**Finding the biaxial strain in the (100) plane that gives Ta2O5 (Cmmm) a chosen maximum zone-centre phonon frequency without LO shift**

For Ta2O5 (Cmmm), the question is which biaxial strain in the (100) plane gives a maximum zone-centre phonon frequency without LO shift of 811.7 cm⁻¹ within 3.0 cm⁻¹. It is answered with PBEsol calculations, run in the unnamed code. For this question the available settings are 0, +1.2, +2.4 and +3.6 %. No other values can be computed.

At 0 %, the first run yields 848.5 cm⁻¹. The search began at the edge of the available settings, where the result came out too high. This leaves one direction open, and the run with +2.4 % gives 810.2 cm⁻¹. This is within the tolerance of the target, so the search ends after two runs.